We search among 9 crystals with the cubic perovskite structure for one whose minimum direct gap equals 5.888 eV to within 0.200 eV. Each candidate is calculated in turn, using HSE06@PBE in GPAW 26.7.0. Before these calculations, the crystal structures had been relaxed with a different method, namely r2SCAN.

We already have the mean atomic mass for all candidates, and it is listed below.

| candidate | mean atomic mass (u) |
|---|---|
| NaCdCl3 | 48.35 |
| CsCdBr3 | 97.01 |
| CsCdF3 | 60.46 |
| CsSnBr3 | 98.27 |
| CsSnI3 | 126.46 |
| AgNbO3 | 49.75 |
| CsCdCl3 | 70.33 |
| SrSnO3 | 50.87 |
| KCdF3 | 41.70 |

In earlier results for crystals with the cubic perovskite structure, a higher mean atomic mass has mostly been accompanied by a smaller minimum direct gap. We use this trend to decide which of the candidates to examine.

For the first candidate, KCdF3, the minimum direct gap is found to be 7.050 eV. Because the last value is too high, the next candidate should have a higher mean atomic mass. CsCdF3, at 60.46 u, is chosen and yields 6.628 eV. The linear estimate based on the two most recent results is a mean atomic mass of about 93.36 u. CsCdBr3 comes closest among the remaining crystals, at 97.01 u, and gives 2.209 eV. A linear estimate from the last two results places the target at a mean atomic mass of roughly 66.58 u. Among those left, CsCdCl3, with 70.33 u, is nearest, and its result is 3.611 eV. At this point the search comes to an end without finding the crystal it was after. Both the guiding rule and the earlier results indicate a mean atomic mass between 60.46 u and 70.33 u, but among the candidates not yet tried there is none whose mean atomic mass lies between these bounds. The closest of the computed values was that of CsCdF3, namely 6.628 eV.